We want the biaxial strain in the (110) plane at which Ti2C (Fd-3m) has a strain normal to the plane of 1.0 %, within 0.1 %. The calculations for this are done with PBEsol in Quantum ESPRESSO. One practical point before we go on: calculations can be done only at -1.6, -0.8, +0.8 and +1.6 %.

The first run, at +0.8 %, gives −0.4 %. So far the value is too low. Here some physics helps: a crystal that is stretched in a plane usually gets thinner across it. Following that, we try −0.8 % and get 0.5 %. The linear estimate from the last two runs is about −1.69 %. The closest setting we can use is −1.6 %, which gives 1.0 %. We have hit the target of 1.0 % closely enough, so no more runs are needed. In total the search took three runs.